The question here is which of 15 crystals of space group R3 has a band gap of 2.64 eV, to within 0.10 eV. We calculate the band gap for one candidate at a time with PBEsol in SIESTA 5.4.2.

Earlier calculations give the following formation energies for the candidates.

```
candidate    formation energy (eV/atom)
Pt3Se4S2                          −0.37
AlGa5As4P2                        −0.36
LiAlSn2O6                         −2.06
Li16TaNbP8O                       −0.82
GaCuSi2O6                         −2.07
Y3AlO6                            −3.52
ScGaIn6O12                        −1.93
ScTiAl2O6                         −3.17
SrSiSb                            −0.42
ScAl2SbO6                         −2.71
GePb6C5                            1.41
Mg2CdO3                           −2.24
GaIn2BiO6                         −1.56
Ni4P3S5                           −0.54
AlAs2N3                            0.07
```

The choice is guided by earlier results for crystals of space group R3, in which candidates with a higher formation energy mostly have a smaller band gap. The search begins with GaCuSi2O6, giving 0.24 eV. The result is too low. Choosing a lower formation energy, we take Y3AlO6, whose formation energy is −3.52 eV/atom, and get 4.59 eV. From a straight line through the last two results, the formation energy we want is about −2.87 eV/atom. The nearest remaining candidate is ScAl2SbO6 (−2.71 eV/atom), giving 2.60 eV. This crystal is the one sought, which ends the search after three runs.